Which of 11 films with (11-20) faces has an electron affinity of 4.368 eV, within 0.090 eV? The electron affinity is calculated one candidate at a time with PBEsol+D3(BJ) in VASP 6.6.1. Before these calculations, all structures had been relaxed with PBEsol. For each candidate, the band gap from earlier calculations is shown in the table.

```
candidate	crystal structure	film	band gap (eV)
Al3InSb3As(11-20)	R3m	4.3 Å	0.83
MgZnSe2(11-20)	R3m	12.2 Å	2.08
SiGe2Pb(11-20)	R3m	4.2 Å	0.28
Cd2AsBr(11-20)	P3m1	6.7 Å	1.11
K4TeSe(11-20)	R-3m	5.6 Å	1.91
ZnS(11-20)	R3m	7.6 Å	2.63
Na2Li2TeSe(11-20)	R3m	9.4 Å	2.24
AlGaAsN(11-20)	P3m1	10.6 Å	0.30
GaBSb2(11-20)	R3m	8.0 Å	0.27
ZnSiN2(11-20)	P3m1	4.6 Å	1.14
In2AsN(11-20)	P3m1	7.7 Å	0.38
```

For films with (11-20) faces, a larger band gap mostly goes with a smaller electron affinity. The choice of candidate follows this.

A first calculation on AlGaAsN(11-20) gives 4.184 eV. This is too low. A crystal with a smaller band gap is next: GaBSb2(11-20), with 0.27 eV. It gives 4.402 eV. This meets the target of 4.368 eV. The search ends here.